We sought which of 10 crystals of space group Pm that contain antimony has a maximum zone-centre phonon frequency without LO shift of 461 cm⁻¹, within 30 cm⁻¹, calculating the maximum zone-centre phonon frequency without LO shift one candidate at a time with MACE-MPA-0+D3(BJ) in MACE. The mean atomic mass of each candidate, which was already known, is listed in the following table.

```
candidate	mean atomic mass (u)
TaNbSb2O10	48.38
Ta3SbO10	58.90
Sb2Te2Se	115.54
GaIn3Sb4	112.65
Al2GaBSb4	77.69
Ga2In2SbAs3	89.45
BiSb3Te4Se2	124.26
In3SbAs2	102.68
Bi2Sb2Te5S	133.15
Bi3SbTe4Se2	141.70
```

In earlier results for crystals of space group Pm that contain antimony, crystals with a higher mean atomic mass mostly had a lower maximum zone-centre phonon frequency without LO shift, which guides the selection here. The first candidate is GaIn3Sb4, with a calculated maximum zone-centre phonon frequency without LO shift of 203 cm⁻¹. Being too low, this led us to a candidate with a lower mean atomic mass, namely Ga2In2SbAs3 (89.45 u), for which the calculation gives 247 cm⁻¹. With the result below the target, we turned to Ta3SbO10, whose mean atomic mass of 58.90 u is lower, and found 920 cm⁻¹. A linear estimate from the last two results places the target near a mean atomic mass of 79.74 u. The closest remaining candidate is Al2GaBSb4, with 77.69 u. It gives 442 cm⁻¹. With this result, the search has found the crystal it was looking for, after four runs.